## Finding a crystal of the required band gap among crystals of space group P4/mmm

Runs with rSCAN in GPAW 26.7.0 are made on 12 crystals of space group P4/mmm, one candidate at a time, to find one with a band gap of 4.632 eV to within 0.200 eV. Before these calculations, all structures were relaxed with PBE.

Each candidate's mean atomic mass is already on hand and is given in the table below.

```
candidate  mean atomic mass (u)
Ti2SnPbO6                    52
MgCuAsBr                     61
MnIr                        124
CaCdF4                       38
K2IBr                        71
CaZnF4                       30
CaMgF4                       23
NaSnIBr2                     86
CsKCl2                       61
TlAuBi2                     205
Ba2HfReO6                    74
ZrHfO4                       56
```

For crystals of space group P4/mmm, earlier data show a smaller band gap mostly accompanying a higher mean atomic mass. That trend informs which candidate comes next.

First up is NaSnIBr2, which gives 0.328 eV. The value falls short, so we pick CaMgF4, with a lower mean atomic mass of 23 u. Result: 6.893 eV. That is too high, so a crystal with a higher mean atomic mass is next: K2IBr, whose mean atomic mass is 71 u. It gives 3.716 eV. On a straight line through the last two results, the target would lie at a mean atomic mass of roughly 57 u. Among the remaining candidates ZrHfO4 comes closest, with 56 u. It gives 3.808 eV. Too low. Moving to a lower mean atomic mass, we try CaCdF4 (38 u), which gives 4.695 eV. This crystal meets the target of 4.632 eV, so no further candidates need checking.